A mean nearest-neighbour distance of 2.62 Å, within 0.02 Å, is the target of this search among 11 crystals of space group P4/mmm. For each candidate, the mean nearest-neighbour distance is obtained from a separate PET-OMat-S calculation in UPET.

Known values of the mean atomic mass for the candidates are collected in the table below.

| candidate | mean atomic mass (u) |
|---|---|
| ZnCdTe2 | 108 |
| Mn5Mo3 | 70 |
| TiTa4Mo5 | 125 |
| MnMo | 75 |
| KSn2BiO6 | 58 |
| NaLiH2 | 8 |
| AlIrMo2 | 103 |
| KScZr2O6 | 36 |
| MnGa2Ru | 74 |
| Zn2AuRe | 128 |
| AlSnAsSe | 75 |

Among crystals of space group P4/mmm, earlier results show that the mean nearest-neighbour distance is mostly larger where the mean atomic mass is higher. The candidates are chosen with this in mind.

The calculation of AlSnAsSe is carried out first and gives 2.80 Å. This result is above the target, so a crystal with a lower mean atomic mass is taken next: KScZr2O6, whose mean atomic mass is 36 u. It gives 2.20 Å. From the last two results, a linear estimate points to a mean atomic mass of roughly 63 u. Among those left, KSn2BiO6 is closest with 58 u. It returns 2.21 Å. This result is below the target, so a crystal with a higher mean atomic mass is taken next: MnGa2Ru, whose mean atomic mass is 74 u. It gives 2.62 Å. This is within the tolerance around the target of 2.62 Å, so this crystal is the one sought. The search is ended after four runs.